Finding the pressure that gives Ta2Si4C5 (R-3m) a chosen lattice parameter a

We want to find the pressure at which Ta2Si4C5 (R-3m) has a lattice parameter a of 3.0761 Å, with a tolerance of 0.0010 Å. To do this, we run rVV10 calculations in the unnamed plane-wave code at several settings. Keep in mind that the search is limited to the settings 0, 1.5, 3 and 4.5 GPa, because runs can only be carried out at these.

The first run, at 0 GPa, gives 3.0999 Å. The result so far is too high. Since pressure usually shortens the lattice parameters, the next setting should lie on the side that corrects this, so we ran 1.5 GPa, which gave 3.0918 Å. Drawing a straight line through the last two results, we expect the target near 4.4 GPa. We take the closest setting we can, 4.5 GPa, and get 3.0765 Å. The value is within the tolerance, which completes the search after three runs.